**Finding the biaxial strain in the (001) plane at which Pt2Si (I4/mmm) has the required Fermi velocity**

The aim is to find the biaxial strain in the (001) plane at which the Fermi velocity of Pt2Si (I4/mmm) comes to 8.982 ×10⁵ m/s, within 0.100 ×10⁵ m/s, using PBEsol+SOC calculations in FLEUR. Relaxation of the structures had been done with PBEsol in advance. Calculations can be carried out only at the following settings: -1, -0.5, 0, +0.5 and +1 %.

At +1 %, the first run gives 8.057 ×10⁵ m/s. Because the opening run used the extreme setting and fell short of the target, the remaining options all lie on one side of it. Next in line is 0 %, with a result of 9.591 ×10⁵ m/s.

Next, a linear estimate through the last two runs gives about +0.40 %, so the run is made at +0.5 %, the nearest available. It gives 8.938 ×10⁵ m/s. This is within the tolerance of the target, and the search ends.